**Finding the biaxial strain in the (010) plane that gives Si (C2/m) the right maximum zone-centre phonon frequency without LO shift**

At what biaxial strain in the (010) plane does Si (C2/m) arrive at a maximum zone-centre phonon frequency without LO shift of 520 cm⁻¹, give or take 2 cm⁻¹? The search below answers this with PBEsol calculations in the unnamed code. Runs are available at 0, +1.2, +2.4 and +3.6 % and at no other settings.

To begin with, a run at +2.4 % gives 508 cm⁻¹. That is too low, but a single run does not reveal which way to go, so a second run follows at +3.6 %. It gives 496 cm⁻¹.

A linear estimate from the last two runs points to roughly +1.2 %, so the next run uses the nearest available setting, +1.2 %, and yields 520 cm⁻¹. With that, the target of 520 cm⁻¹ is met within the tolerance, and three runs turned out to be enough.

The table below lists every run described above, in the order in which it was carried out.

```
strain (%),"max. phonon at Γ, no LO shift (cm⁻¹)"
2.4,508
3.6,496
1.2,520
```